Out of 10 crystals of space group I4/mmm, I wanted one whose transverse speed of sound came to 4.526 km/s within 0.100 km/s. I ran PBE calculations in VASP 6.6.1, one candidate after another. The table below lists the mean nearest-neighbour distance of each candidate, taken from earlier calculations.

| candidate | mean nearest-neighbour distance (Å) |
|---|---|
| CsK3I2Br2 | 3.4771 |
| TiMo2 | 2.7065 |
| ZrAl3 | 2.8387 |
| K5Sr2P3 | 3.3196 |
| Pd2Si | 2.4828 |
| TaAl3 | 2.7284 |
| CrN | 2.0596 |
| BaLi2Se2 | 2.7541 |
| Sc3In2N5 | 2.2531 |
| YSc2N3 | 2.2331 |

Among crystals of space group I4/mmm, earlier results showed mean nearest-neighbour distance and transverse speed of sound mostly moving in opposite directions: a larger mean nearest-neighbour distance usually meant a lower transverse speed of sound. This guided the choice. My first pick was K5Sr2P3, with a result of 2.282 km/s. The result was below the target, so the next candidate needed a smaller mean nearest-neighbour distance. I chose Pd2Si (2.4828 Å), which gave 2.186 km/s. The step to Pd2Si led away from the target, against expectation, so the mean nearest-neighbour distance did not tell the whole story. The search continued. Since the value was too low, I went for CrN, with a smaller mean nearest-neighbour distance of 2.0596 Å. It came out at 4.885 km/s. From a linear estimate based on the last two results, the target corresponded to a mean nearest-neighbour distance of roughly 2.1159 Å. The closest remaining candidate was YSc2N3, at 2.2331 Å, which gave 5.316 km/s. The step to YSc2N3 led away from the target, against expectation, so the mean nearest-neighbour distance did not tell the whole story. The search continued. Since the value was too high, I went for Sc3In2N5, with a larger mean nearest-neighbour distance of 2.2531 Å. It came out at 4.487 km/s. The result was within the tolerance, so the search among the crystals ended here after five runs.